**Exercise: setting the minimum direct gap of P4S5 (P2_1/m) by changing the pressure**

Here the task is to tune the pressure until the minimum direct gap of P4S5 (P2_1/m) is 3.06 eV, within 0.01 eV. The runs are done with HSE06 in VASP 6.6.1. For the geometry, we used structures that had already been relaxed with r2SCAN+D3(BJ). In this exercise, calculations are limited to 0, 1, 2 and 3 GPa.

We start at 0 GPa and get 3.27 eV. With 1 GPa, the next run gives 3.16 eV. This is the only direction left, because the first run used the last setting at one end of the range and its value was too high.

A linear estimate based on the last two runs points to about 1.9 GPa. We take the nearest available setting, 2 GPa, which gives 3.06 eV. The result is within the tolerance, and the search is finished after three runs.